We look for a crystal with a density of 4.2 g/cm³, allowing 0.3 g/cm³, among 9 crystals of space group P6/mmm. One candidate at a time is calculated with PBE in VASP 6.6.1.

The mean atomic mass of each candidate is already known and is listed in the table below.

| candidate | mean atomic mass (u) |
|---|---|
| Fe2PbO | 83.7 |
| TiRu2 | 83.3 |
| Ge4P | 64.3 |
| BeCd2S3 | 55.0 |
| Al3C2 | 21.0 |
| Ge5Sn | 80.3 |
| Ca2SiC6 | 20.0 |
| CrB5 | 17.7 |
| Ca3TiN | 36.4 |

To choose among the candidates, we use what earlier results for crystals of space group P6/mmm show: a higher mean atomic mass mostly comes with a higher density.

The first candidate is Ge5Sn, with a density of 6.0 g/cm³. Because this is too high, we try Ge4P, which has a lower mean atomic mass (64.3 u), and obtain 4.1 g/cm³. This crystal is the one that was looked for, so the search ends here.